The task is set for NbSe2Br2 (C2/m). At which biaxial strain in the (001) plane does its mean nearest-neighbour distance come to 2.550 Å, within 0.001 Å? Calculations with PBE+D3(BJ) in the unnamed plane-wave code are used to answer this. The runs are limited to 0, +1.2, +2.4 and +3.6 %.

A first run at 0 % gives 2.543 Å. +2.4 % is chosen next. The reason is that the current value is too low and stretching a crystal usually moves its atoms apart. The run at +2.4 % gives 2.558 Å. The last two runs are joined by a straight line. It meets the target at about +1.1 %. At +1.2 %, the nearest setting, 2.551 Å is found. The result is close enough to 2.550 Å, and the search is complete.